Finding a target volume per atom among crystals that contain tin

Target volume per atom: 13.163 Å³, within 0.600 Å³. Candidates: 15 crystals that contain tin. Calculated one by one, PBEsol, VASP 6.6.1.

Table of candidates with their known mean atomic mass:

| candidate | structure | mean atomic mass (u) |
|---|---|---|
| AuPdSn8 | C222 | 125.31 |
| InCu4Sn | F-43m | 81.29 |
| SnS2 | I4/m | 60.94 |
| CuPdSn2 | P-3m1 | 101.85 |
| TiPtSn2Se8 | C2/m | 92.68 |
| Ba3Ti2SnO9 | Amm2 | 51.36 |
| HfSnSe4 | Cmmm | 102.18 |
| CuSnO3 | R32 | 46.05 |
| SiSn | NiAs type | 73.40 |
| HfSiSn2O8 | Pm | 47.67 |
| Ge11Sn5 | Pm | 87.03 |
| SrCaNi8Sn4 | I422 | 76.58 |
| Ge3Sn3N8 | Imm2 | 49.01 |
| HfAg5Sn2 | Pmm2 | 119.41 |
| BaSr2Sn3O9 | P4/mmm | 54.18 |

For crystals that contain tin, a higher mean atomic mass mostly goes with a larger volume per atom. That is from earlier results. We use it to pick the next candidate.

First candidate: Ge3Sn3N8. Volume per atom: 11.613 Å³. This is below the target, so a crystal with a higher mean atomic mass is next: Ba3Ti2SnO9, with 51.36 u. It gives 13.217 Å³. This is the one. We stop here.